**A crystal with the wanted volume per atom among crystals of space group Pm-3**

To find a volume per atom of 17.9 Å³ within 0.2 Å³ among 16 crystals of space group Pm-3, we calculated the candidates one at a time with MACE-MPA-0 in MACE.

For each candidate, the mean atomic mass is already available:

```
candidate,mean atomic mass (u)
Nb6ZnSn,92.69
Nb6SiAs,82.56
V6FeGe,54.27
Ti6CuIr,67.87
Cr6SiAs,51.87
CaPt6PbO8,96.61
Mo6SiAs,84.84
MgPt6PbO8,95.62
Hf6GaPb,168.48
Ta6GaPb,170.33
V6OsGe,71.06
Ta6AlPt,163.47
Nb6CoCu,84.99
V6FeAu,69.81
RhIrMo6,108.85
Nb6GaSn,93.23
```

Among crystals of space group Pm-3, a higher mean atomic mass has mostly gone with a larger volume per atom in earlier results, and the search uses that as a guide.

1. A first calculation for V6OsGe gives a volume per atom of 13.4 Å³.
2. Since that is too low, we pick RhIrMo6, whose mean atomic mass is higher at 108.85 u. Its result is 15.3 Å³.
3. The last two results, joined by a straight line, point to a mean atomic mass near 160.56 u. Of the remaining crystals, Ta6AlPt fits best (163.47 u). Its result is 17.1 Å³.
4. That is too low, so next comes a crystal with a higher mean atomic mass: Ta6GaPb, at 170.33 u. It gives 17.9 Å³.

This is the crystal the search was after, found after four runs.